The question was which of 12 crystals of space group P6/mmm would give a Debye temperature of 661.3 K, with a tolerance of 10.0 K. Candidates were calculated one after the other with MACE-MPA-0 in MACE 0.3.16. The table below gives the mean nearest-neighbour distance for each candidate, taken from calculations made earlier.

```
candidate   mean nearest-neighbour distance (Å)
YMn6Si4Ge2                               2.4856
LaRu3As2                                 2.6345
GdRu3Si2                                 2.5566
YCo3Ir2                                  2.6055
HfCo3P2                                  2.3163
TaB2                                     2.0085
YZrCo6B4                                 2.1887
CaMg9Fe2                                 2.8292
Cu2Mo                                    2.4678
ZrFe6Si6                                 2.3993
GaRu3Ge2                                 2.5539
TaCo6Ge6                                 2.4310
```

We used a trend seen in earlier results for crystals of space group P6/mmm: a larger mean nearest-neighbour distance mostly went with a lower Debye temperature.

The calculation for the first candidate, ZrFe6Si6, gave 576.4 K. Because the last result was too low, YZrCo6B4, with a smaller mean nearest-neighbour distance of 2.1887 Å, was calculated next and gave 596.6 K. The result was below the target, and we moved to a smaller mean nearest-neighbour distance with TaB2 (2.0085 Å), which gave 665.8 K. That result matched 661.3 K within the tolerance, so the search stopped after three runs.